The question is at which biaxial strain in the (11-20) plane the volume per atom of CoCuSbP (P3m1) reaches 15.60 Å³, within 0.02 Å³, and SevenNet-0 calculations in SevenNet are used to find it. The calculations can only be done at -1, 0, +1 and +2 %, not at values in between.

Starting at 0 %, the calculation yields 15.73 Å³.
The value so far is too high, and since stretching a crystal usually gives it more volume, the next setting to try is -1 %, which gives 15.61 Å³.
That meets the target within the tolerance, so we can stop here.